The shear modulus of crystals that contain nickel and a search for a target value

We search 10 crystals that contain nickel for one with a shear modulus of 47.69 GPa. A deviation of up to 2.00 GPa is accepted. Each candidate is calculated in turn with EAM in LAMMPS 22 Jul 2025. The following table lists the mean nearest-neighbour distance of the candidates. Each value is taken from earlier calculations.

```
candidate            mean nearest-neighbour distance (Å)
Al7Co2Ni2Cu4 (P3m1)                                 2.51
CoNi2Cu (P4mm)                                      2.49
FeCoNiPd (R3m)                                      2.53
FeCoNi2 (Cmmm)                                      2.50
FeNi6Pd (P4/mmm)                                    2.50
Co2NiCu (R-3m)                                      2.50
Al2CoNi (I4/mmm)                                    2.46
CoNi3Pd4 (R-3m)                                     2.64
Al5Ni (P2/m)                                        2.63
FeNi2Pt2 (Imm2)                                     2.48
```

Among crystals that contain nickel, a larger mean nearest-neighbour distance mostly goes with a lower shear modulus. Earlier results show this. We use it to choose the next candidate.

1. First, Al2CoNi is calculated. Its shear modulus is 89.70 GPa.
2. Since the result is too high, the next candidate has a larger mean nearest-neighbour distance. It is Al5Ni, whose mean nearest-neighbour distance is 2.63 Å. The calculation gives 36.76 GPa.
3. The value lies below the target. So the next candidate should have a smaller mean nearest-neighbour distance. We take Al7Co2Ni2Cu4, whose mean nearest-neighbour distance is 2.51 Å. The result is 22.91 GPa.
4. With Al7Co2Ni2Cu4, the value moved the wrong way. The rule of thumb does not hold here. The mean nearest-neighbour distance alone does not decide the result. We continue. Since the result is too low, the next candidate has a smaller mean nearest-neighbour distance. It is FeNi2Pt2, whose mean nearest-neighbour distance is 2.48 Å. The calculation gives 47.79 GPa.

The search is complete. FeNi2Pt2 reaches 47.79 GPa, within the tolerance.